Using SevenNet-l3i5 in SevenNet 0.13.0, we calculate the density of 11 crystals that contain palladium one at a time until we find one that reaches 6.73 g/cm³ within 0.20 g/cm³. The mean atomic mass of each candidate is known beforehand and is listed below.

<table>
<tr><th>candidate</th><th>structure</th><th>mean atomic mass (u)</th></tr>
<tr><td>Ag2Pd7</td><td>P-31m</td><td>106.74</td></tr>
<tr><td>Ni2Pd</td><td>P-3m1</td><td>74.60</td></tr>
<tr><td>MnFe3CoPd3</td><td>Pmm2</td><td>75.08</td></tr>
<tr><td>Pd3Bi2S2</td><td>R-3m</td><td>114.48</td></tr>
<tr><td>CoPdRu2Si8</td><td>R3m</td><td>49.35</td></tr>
<tr><td>Ni2PdPtIr4Si8</td><td>Cm</td><td>88.28</td></tr>
<tr><td>Pd3Sn</td><td>Fm-3m</td><td>109.49</td></tr>
<tr><td>LiGa2Pd</td><td>Pm-3m</td><td>63.20</td></tr>
<tr><td>In2NiPd</td><td>P2_1/m</td><td>98.69</td></tr>
<tr><td>Li2AlPd</td><td>F-43m</td><td>36.82</td></tr>
<tr><td>PdPt3Si4</td><td>Pm</td><td>100.50</td></tr>
</table>

Since earlier results for crystals that contain palladium mostly pair a higher mean atomic mass with a higher density, we can use the mean atomic mass to steer the search among these candidates.

We start with Pd3Sn, whose density comes out as 10.98 g/cm³. As the last result is too high, we pick LiGa2Pd, whose mean atomic mass of 63.20 u is lower, and find 6.80 g/cm³. That falls within the tolerance, so the search ends here with this crystal after two runs.